I am looking for the strain along [11-20] under uniaxial stress at which the band gap of CdPbSe2 (P6_3mc) comes to 1.467 eV (within 0.010 eV), using HSE06 in PySCF 2.15.1. All structures were relaxed beforehand with r2SCAN, and I kept them fixed for the calculations reported here. Runs are possible only at -4.5, -3, -1.5 and 0 %, so the answer has to come from these settings.

I started at 0 %, which gives 1.582 eV.

Since the first value, taken at one end of the available settings, was too high, the remaining candidates all lie on a single side. Next comes -1.5 %, and it gives 1.539 eV.

From a straight line through the two most recent points, the target should be near -4.0 %. Running at -4.5 %, the closest available setting, gives 1.374 eV.

A straight line through the last two runs reaches the target at about -2.8 %. The nearest available setting is -3 %, which gives 1.469 eV.

With that, the target of 1.467 eV is met within the tolerance, after four runs in total.